**Reaching a target volume per atom in HgTe (P3_221) by adjusting the biaxial strain in the (0001) plane**

At what biaxial strain in the (0001) plane does the volume per atom of HgTe (P3_221) come to 33.547 Å³, within 0.040 Å³? Calculations with PBE in the unnamed plane-wave code answer this. The available settings are limited to -0.5, 0, +0.5 and +1 %.

Our first try is at 0 %, which gives 33.798 Å³. Our current value is too high, and stretching a crystal usually gives it more volume. The search therefore moves to −0.5 %, which gives 33.535 Å³. The result is close enough to the target, so we are done after two runs.